**Search for the biaxial strain in the (10-10) plane that gives Rb2IBrO6 (R3m) a target volume per atom**

At which biaxial strain in the (10-10) plane does Rb2IBrO6 (R3m) have a volume per atom of 18.61 Å³? A deviation of up to 0.02 Å³ is accepted. The search uses r2SCAN calculations run in the unnamed code. Calculations can be performed at 0, +0.5, +1 and +1.5 % and at no other setting.

The first setting is 0 %. It yields 18.47 Å³. Status: the value is too low. Known relation: stretching a crystal usually gives it more volume. Next setting: +1 %. Result: 18.74 Å³. A linear estimate from the last two runs gives about +0.52 %. The closest setting available is +0.5 %. The run there gives 18.61 Å³. This lies within the tolerance. The search ends after three runs.

The table below lists all runs described above, in the order in which they were made.

| strain (%) | volume per atom (Å³) |
|---|---|
| 0 | 18.47 |
| 1 | 18.74 |
| 0.5 | 18.61 |